Our question is at what biaxial strain in its plane the minimum direct gap of WTe2 (single layer) reaches 1.201 eV, allowing a tolerance of 0.010 eV. To answer it, we run calculations with PBEsol in VASP. Only -0.8, 0, +0.8 and +1.6 % are available as settings for the runs, and any answer must be chosen from among them.

Our first calculation, at +0.8 %, yields 1.113 eV. The value falls short of the target, but we need a second point to see the trend. At -0.8 % we obtain 1.306 eV. A straight line through the last two runs reaches the target at about +0.07 %. The nearest setting available is 0 %, and it gives 1.204 eV. The result lies within the tolerance, which means the search is finished. Reaching 1.201 eV took three runs.